# Finding the share of Ge replaced by C that gives Si5Ge6Sn (Pm) the right lattice parameter b

This search looks for the share of Ge replaced by C that brings the lattice parameter b of Si5Ge6Sn (Pm) to 3.86 Å, to within 0.04 Å, using r2SCAN in VASP. Because runs can only be performed at 0, 16.7, 66.7, 83.3 and 100 %, the question comes down to choosing among these settings.

Starting at 83.3 %, the calculation returns 3.23 Å. That is too low, but a single run does not reveal which way to go, so a second run follows at 16.7 %. It gives 3.84 Å. That is within the tolerance, so the search ends there, after two runs.